We calculate the mean nearest-neighbour distance of Ba2NbBiO6 (P4/mmm) with PET-OMAD-S in UPET 0.3.1 at several values of the pressure, and stop when it reaches 2.2239 Å within 0.0010 Å. At present the workflow accepts just the settings 0, 2, 4 and 6 GPa.

We start at 0 GPa and get 2.2418 Å. The result so far is too high. Since pressure usually brings the atoms closer together, the search moves to 4 GPa, which gives 2.2234 Å. The result matches 2.2239 Å within the tolerance, and the search stops after two runs. If we interpolate between the runs, exactly 2.2239 Å falls at about 3.89 GPa.